Calculations with PBEsol in VASP are used to find the biaxial strain in the (001) plane at which ZrS2 (P2_1/c) has a volume per atom of 20.381 Å³, to within 0.050 Å³. The choice is limited to -2.4, -1.2, 0, +1.2 and +2.4 %, because runs were possible only at these settings.

The search begins at -1.2 %, and the result there is 19.640 Å³. Up to this point the value was too low. It is known that stretching a crystal usually gives it more volume, so the search moved to 0 % and obtained 19.870 Å³. The last two runs give a linear estimate of about +2.7 %. The nearest setting to this is +2.4 %, where the result is 20.352 Å³. The result lies close enough to 20.381 Å³ to count as a match, and the search stopped here.